### Finding a crystal with a chosen band gap among crystals that contain indium

This section searches 8 crystals that contain indium for a band gap of 1.5 eV, with a tolerance of 0.1 eV. The band gap is calculated for each candidate in turn, with LAK in VASP 6.6.1. Before these calculations, the structures were relaxed with a different method, PBE.

The mean atomic mass of each candidate is already known and is listed below:

\begin{tabular}{lrr}
\hline
candidate & structure & mean atomic mass (u) \\
\hline
AlGa2InSb4 & Pmm2 & 96.04 \\
AlInAsP & Pmm2 & 61.92 \\
GaIn3As2P2 & P-4m2 & 78.25 \\
Zr3Ti3In2C2 & P-4m2 & 67.09 \\
In5As4P & Cm & 90.48 \\
In4SbP3 & P3m1 & 84.25 \\
In2PN & R3m & 68.66 \\
Sc2InN3 & I4/mmm & 41.13 \\
\hline
\end{tabular}

The choice is guided by a trend seen in earlier results for crystals that contain indium: those with a higher mean atomic mass mostly show a smaller band gap.

The calculation for AlInAsP, the first candidate, gives 1.8 eV.

That is too high, so a crystal with a higher mean atomic mass comes next: In2PN, whose mean atomic mass is 68.66 u. It gives 0.0 eV.

On a straight line through the two latest results, the target corresponds to a mean atomic mass near 63.04 u. Next is Zr3Ti3In2C2, the closest of those left at 67.09 u. It gives 0.0 eV.

The search ended without a match. Judging by the results so far and the rule that guided the search, the wanted crystal should have a mean atomic mass between 61.92 u and 67.09 u, but none of the untried candidates falls in that range. The closest result was that of AlInAsP, at 1.8 eV.